Among 12 crystals of space group C2/m, we seek a crystal whose shear modulus equals 124 GPa to within 5 GPa. Candidates are calculated one after the other with PET-MAD-S 1.6+D3(BJ), using UPET 0.3.1. The mean nearest-neighbour distance of each candidate is known from earlier calculations and is listed in the following table.

| candidate | mean nearest-neighbour distance (Å) |
|---|---|
| MoTeSe | 2.59 |
| BiBr3 | 2.87 |
| BaSrCa4F12 | 2.38 |
| YSc2InN4 | 2.27 |
| InS | 2.53 |
| Bi6Te3Se4S2 | 2.87 |
| Y2ScInN4 | 2.32 |
| Al4RuOs | 2.58 |
| InSe | 2.67 |
| Nb2Sn3S10 | 2.49 |
| YSc2Al2N5 | 2.12 |
| Sn3Se2S4 | 2.59 |

In earlier results for crystals of space group C2/m, the mean nearest-neighbour distance and the shear modulus mostly move in opposite directions, a larger mean nearest-neighbour distance corresponding to a lower shear modulus. This trend directs the search. Starting with MoTeSe, one obtains 27 GPa. Too low a result calls for a smaller mean nearest-neighbour distance. The candidate YSc2Al2N5, at 2.12 Å, gives 140 GPa. A linear estimate from the last two results puts the target near a mean nearest-neighbour distance of 2.19 Å. The closest remaining candidate is YSc2InN4, with 2.27 Å, which yields 123 GPa. The crystal thus meets the target of 124 GPa, and no further candidate is examined.